For Ti3MoSi3Ge (Pmm2), we need the biaxial strain in the (001) plane at which its strain normal to the plane comes to 1.15 % within 0.20 %. We find it with PET-MAD-S 1.6 runs in UPET. Only the settings -2.4, -1.2, +1.2 and +2.4 % are available for runs.

A first run at -2.4 % returns 2.18 %.

It is known that a crystal that is stretched in a plane usually gets thinner across it. As the current value is too high, the search moves to -1.2 % and obtains 1.06 %. Since this falls within the tolerance, no further run is needed.